## Finding the biaxial strain in the (0001) plane that gives SiGe3 (R3m) a chosen maximum zone-centre phonon frequency without LO shift

The aim is to find the biaxial strain in the (0001) plane giving SiGe3 (R3m) a maximum zone-centre phonon frequency without LO shift of 407.8 cm⁻¹, accurate to 1.0 cm⁻¹. Each run is a PBEsol calculation in GPAW. Only the settings -2.25, -1.5, -0.75 and 0 % are available for runs.

The first run, at 0 %, gives 394.4 cm⁻¹. The first run used the setting at one end of the range, and its value came out too low. That leaves only the settings on one side, so -1.5 % is tried next. It gives 407.4 cm⁻¹. That is within the tolerance, and the search is complete.